Tuning the ionisation energy of HfSeS (single layer) by biaxial strain in its plane

Calculations with PBEsol in GPAW are used to find the biaxial strain in its plane at which HfSeS (single layer) attains an ionisation energy of 5.749 eV, to within 0.010 eV. All structures had been relaxed with r2SCAN prior to the calculations reported here. Runs can be carried out at -1, 0, +1 and +2 %, and at no other setting.

A first calculation at +2 % yields 6.007 eV. The value from the first run, made at the end of the available range, is too high. The search accordingly moves to the settings that remain on one side, beginning with 0 %, which gives 5.843 eV. The last two runs, joined by a straight line, point to roughly -1.1 %. At -1 %, the closest setting that can be used, the result is 5.750 eV. This value lies within the tolerance of the target, so the search stops here.